## Finding a suitable mean nearest-neighbour distance among crystals that contain molybdenum

Among 12 crystals that contain molybdenum, the aim was to find one with a mean nearest-neighbour distance of 2.631 Å, within 0.030 Å. Each candidate was calculated separately with r2SCAN in the unnamed plane-wave code. Before the search began, the mean atomic mass of each candidate was known. It is given below.

```json
[
  {"candidate": "Ba2MnMoO6", "structure": "I4/mmm", "mean atomic mass (u)": 52.15},
  {"candidate": "MoP", "structure": "NiAs type", "mean atomic mass (u)": 63.46},
  {"candidate": "TiW2MoO8", "structure": "Cm", "mean atomic mass (u)": 53.29},
  {"candidate": "Al2Mo", "structure": "P6/mmm", "mean atomic mass (u)": 49.97},
  {"candidate": "V3MoC2", "structure": "P-3m1", "mean atomic mass (u)": 45.47},
  {"candidate": "HfNbMoC", "structure": "P-6m2", "mean atomic mass (u)": 94.84},
  {"candidate": "AgMo", "structure": "Cmmm", "mean atomic mass (u)": 101.91},
  {"candidate": "MoPbO4", "structure": "I4_1/a", "mean atomic mass (u)": 61.19},
  {"candidate": "ZnMoN2", "structure": "P6_3/mmc", "mean atomic mass (u)": 47.34},
  {"candidate": "TiNbMoC2", "structure": "R3m", "mean atomic mass (u)": 52.15},
  {"candidate": "TiMo2N3", "structure": "P6_3/mmc", "mean atomic mass (u)": 46.96},
  {"candidate": "RhIrWMo", "structure": "Pmmm", "mean atomic mass (u)": 143.73}
]
```

The choice was guided by earlier results for crystals that contain molybdenum, in which a higher mean atomic mass was mostly found together with a larger mean nearest-neighbour distance.

1. The search began with Ba2MnMoO6. Its mean nearest-neighbour distance came out as 2.145 Å.
2. To bring the value up, a candidate with a higher mean atomic mass was needed. The choice was HfNbMoC, at 94.84 u, and its result was 2.380 Å.
3. The last two results, joined by a straight line, pointed to a mean atomic mass of about 140.44 u. The next candidate was therefore RhIrWMo, with 143.73 u, and it gave 2.745 Å.
4. Since the result was above the target, I moved to a lower mean atomic mass and took AgMo (101.91 u). This gave 2.641 Å.

This crystal was therefore the one sought, found after four runs.